Target: a mean nearest-neighbour distance of 2.541 Å for Ge2Sn (C2/m), with a tolerance of 0.002 Å. We vary the biaxial strain in the (001) plane and calculate each case with PBEsol in GPAW 26.7.0. The available runs are at 0, +1, +2 and +3 % only.

At 0 % the result is 2.519 Å. The current value is too low, and stretching a crystal usually moves its atoms apart. So the next run uses +1 %. The result is 2.531 Å. The linear estimate from the last two runs is about +1.8 %. The nearest setting we can use is +2 %: 2.542 Å. The result matches 2.541 Å within the tolerance, which ends the search after three runs.